This section determines the biaxial strain in the (001) plane for which SnSeS (Cm) attains an in-plane stress of 0.837 GPa, to within 0.200 GPa, using PET-OMat-S+D3(BJ) calculations in UPET. It should be kept in mind that the runs are restricted to the settings -1.6, -0.8, +0.8 and +1.6 %.

The first calculation, at -1.6 %, gives -2.372 GPa. So far the value is too low. Since more stretching needs more tensile stress, the next setting should lie on the side that corrects this, and -0.8 % was chosen. It gave -1.112 GPa. A linear estimate from the last two points puts the target at roughly +0.44 %. The next run is therefore made at +0.8 %, the nearest available setting, and gives 0.858 GPa. This result lies close enough to the target, so no further runs are needed.